The question addressed here is at which strain along [100] under uniaxial stress the volume per atom of NbS2Cl2 (C2/m) comes to 21.62 Å³ within 0.01 Å³. Calculations with MACE-MPA-0+D3(BJ) in MACE provide the answer. Runs can be carried out at -2.4, -1.6, -0.8 and 0 %, and at no other setting.

The search begins at 0 %, where the result is 21.68 Å³. The value obtained so far is too high. Since stretching a crystal usually gives it more volume, the next run uses -1.6 %, which gives 21.54 Å³.

A straight line through the last two runs reaches the target at about -0.69 %. The nearest available setting is -0.8 %, which gives 21.61 Å³. This value lies within the tolerance of the target, so the search stops here.

All runs described above appear in the table below, in the order of their execution.

```
strain (%)  volume per atom (Å³)
0                          21.68
-1.6                       21.54
-0.8                       21.61
```